### Density of CuSe (P6_3/mmc) as a function of biaxial strain in the (0001) plane

The aim was to find the biaxial strain in the (0001) plane at which the density of CuSe (P6_3/mmc) reached 6.064 g/cm³, within 0.020 g/cm³. This was answered with LDA calculations in GPAW. The set of settings was fixed in advance at -2.4, -1.2, 0, +1.2 and +2.4 %, so runs could be made at these values only.

At 0 %, the first run gave 6.282 g/cm³. The next setting, +2.4 %, was chosen on the side indicated by the fact that stretching a crystal usually lowers its density, as the value so far was too high. It gave 6.051 g/cm³. The value lay within the tolerance, which ended the search.